Candidates for a given ionisation energy from films that contain silicon

This search covers 13 films that contain silicon. The target is an ionisation energy of 6.125 eV, within 0.200 eV. PBEsol calculations in SIESTA are run for one candidate at a time.

Earlier calculations provide one mean nearest-neighbour distance per candidate. The table lists these values.

```
candidate,crystal structure,film,mean nearest-neighbour distance (Å)
TiSiO4(100),Cmmm,9.4 Å,1.7845
SiSe2O6(010),P2_1/c,6.5 Å,1.8010
Si4Br(111),–,"13 Å, H-capped, Br at the surface",2.3168
SnSiO4(010),–,"9 Å, O at the surface",1.8013
SrCaAl4Si4(11-20),–,"8 Å, Sr at the surface",2.5911
SiSnSeO3(010),–,"9 Å, Se at the surface",1.8969
Zn2Si2SbAsP2(11-20),–,"8 Å, Sb at the surface",2.3456
Sr2Si(010),Pnma,7.7 Å,3.0525
SiO2(100),rutile,6.4 Å,1.7375
Zn2Si2BiAsP2(11-20),–,"8 Å, Bi at the surface",2.3703
Ba2Si(111),antifluorite,18.5 Å,3.3989
SrAl2Si2(11-20),P-3m1,8.4 Å,2.6085
Si3C(11-20),R3m,3.4 Å,1.9335
```

The choice of candidates follows a trend seen in earlier results for films that contain silicon. In these, a larger mean nearest-neighbour distance usually comes with a lower ionisation energy.

We start with Zn2Si2BiAsP2(11-20). The calculation gives 4.032 eV. This is too low. A crystal with a smaller mean nearest-neighbour distance is next: SiSnSeO3(010), with 1.8969 Å. It gives 5.512 eV. From a linear estimate through the last two points, the target lies at a mean nearest-neighbour distance of about 1.7008 Å. SiO2(100), at 1.7375 Å, comes closest and returns 8.693 eV. A straight line through the last two results puts the target at a mean nearest-neighbour distance of about 1.8662 Å. Of the crystals left, SnSiO4(010) comes nearest with 1.8013 Å, and it gives 7.746 eV. The search does not find the wanted crystal. Its mean nearest-neighbour distance is expected between 1.8013 Å and 1.8969 Å, according to the results and the guiding rule. No untried candidate has a mean nearest-neighbour distance in that interval. The best result so far belongs to SiSnSeO3(010), with 5.512 eV. This conclusion rests on four runs in total.